Finding the right strain along [0001] under uniaxial stress for a target band gap in Zr3Si5C8 (P3m1)

At which strain along [0001] under uniaxial stress does the band gap of Zr3Si5C8 (P3m1) come to 1.005 eV, within 0.005 eV? I tried to answer this with r2SCAN calculations in GPAW 26.7.0. I used crystal structures that had already been relaxed with PBE. I could only run the calculations at -1, 0, +1 and +2 %, so the answer has to come from those settings.

At 0 %, the result is 1.039 eV. That is too high, and one run does not tell me which way to go, so I tried +1 % next. It gives 1.003 eV. This falls within the tolerance, and I stopped there.